Selecting a crystal by ionisation energy from films with (100) faces

The question here is which of 12 films with (100) faces has an ionisation energy of 5.546 eV, within 0.100 eV. I calculated the ionisation energy for one candidate at a time with PBE0@PBE in GPAW 26.7.0. I took the structures from an earlier relaxation with r2SCAN. Earlier calculations provide the following values of the band gap for the candidates.

| candidate | crystal structure | film | band gap (eV) |
|---|---|---|---|
| B3Sb2As(100) | Imm2 | 7.2 Å | 1.742 |
| Mg5Te3Se2(100) | C2/m | 13.7 Å | 2.637 |
| K2HBrO(100) | P2_1/m | 19.0 Å | 5.698 |
| LaLuO3(100) | P2_1/m | 11.9 Å | 5.648 |
| Si2Sn(100) | I-4m2 | 4.1 Å, H-capped | 2.780 |
| HfO2(100) | C2/m | 18.9 Å | 5.926 |
| Ga2SeS(100) | Pmn2_1 | 9.3 Å | 2.522 |
| GeO2(100) | rutile | 6.6 Å | 4.907 |
| InHO2(100) | Pmn2_1 | 8.3 Å | 3.848 |
| SrBrF(100) | P4/nmm | 10.4 Å | 6.003 |
| BaClF(100) | P4/nmm | 4.3 Å | 7.512 |
| ZnCdTe2(100) | Pmn2_1 | 9.0 Å | 3.225 |

Among films with (100) faces, a larger band gap has mostly gone with a higher ionisation energy in earlier results. This guided the choice of candidates.

1. I began with InHO2(100), which gave 7.886 eV.
2. To bring the value down, I chose B3Sb2As(100), whose band gap is smaller at 1.742 eV. Its result was 5.627 eV.

Its value matches the target of 5.546 eV within the tolerance, so this is the crystal I was looking for.